We want to find the pressure at which BaMoO3 (cubic perovskite) attains a volume per atom of 12.44 Å³, to within 0.06 Å³. This is done with a series of calculations using PBE in the unnamed code. In answering it, we can draw only on calculations at 0, 5, 10, 15 and 20 GPa, the settings at which runs are possible.

A first calculation at 0 GPa returns 13.38 Å³.

The result up to this point is too high. It is known that pressure lowers the volume per atom, so the setting has to be shifted accordingly, and with 10 GPa the calculation gives 12.73 Å³.

A linear estimate from the last two runs places the target at roughly 14.5 GPa, so the next run is at the nearest available setting, 15 GPa. It gives 12.46 Å³.

This lies within the tolerance of the target, so the search ends here.